The search varies the thickness of a film with (11-20) faces until the electron affinity of AlBN2 (P3m1) matches 2.14 eV within 0.02 eV, using r2SCAN in GPAW. Only the settings 4.3, 5.7, 7.1 and 8.6 Å are available for this search.

A first run at 8.6 Å returns 2.09 eV. The opening run takes the outermost setting and falls short of the target. No setting lies further out, so the next candidate is 7.1 Å. It gives 2.15 eV. This meets the target of 2.14 eV within the tolerance, so no further run follows.